### Hf2Se3S (P3m1): solving for the biaxial strain in the (0001) plane at a wanted mean nearest-neighbour distance

Target: mean nearest-neighbour distance of Hf2Se3S (P3m1) equal to 2.6383 Å within 0.0008 Å, varying biaxial strain in the (0001) plane. Method optB88-vdW, code CP2K 2026.2. There are no runs outside -1.5, -1, -0.5 and 0 %, so intermediate settings cannot be checked.

A first run at 0 % yields 2.6403 Å.

Current result: too high. Stretching a crystal usually moves its atoms apart, so the correction points one way, and -0.5 % is the next run. It gives 2.6362 Å. Neither -0.5 % nor 0 % gets within the tolerance, although the two are neighbours and their results enclose 2.6383 Å. Closest: 0 % (2.6403 Å). If the value varied linearly between them, the target would be reached at about -0.24 %.